Among 9 crystals that contain aluminium, we look for one with an elastic constant C44 of 43.0 GPa, within 2.0 GPa. The elastic constant C44 is calculated with PBE+D3(BJ) in CP2K for one candidate after another. The mean nearest-neighbour distance of each candidate is known from earlier calculations and is listed below.

```
candidate	mean nearest-neighbour distance (Å)
AlBAs2 (P-4m2)	2.219
Al4As3P (P-43m)	2.412
AlN (zinc blende)	1.890
AlInS3 (P6_3/mmc)	2.417
BaAlGe (P-6m2)	2.877
Al2SeS (P-6m2)	2.384
AlGaIn2Sb4 (R3m)	2.725
AlInAs2 (P-4m2)	2.516
MgAl2As2 (R-3m)	2.561
```

Among crystals that contain aluminium, a larger mean nearest-neighbour distance has mostly gone together with a lower elastic constant C44 in earlier results, and this guides our choice. The search opens with MgAl2As2. Its elastic constant C44 is 29.3 GPa. The value lies below the target. Moving to a smaller mean nearest-neighbour distance, we calculate AlInAs2, whose mean nearest-neighbour distance is 2.516 Å, and get 42.6 GPa. This crystal meets the requirement, which completes the search.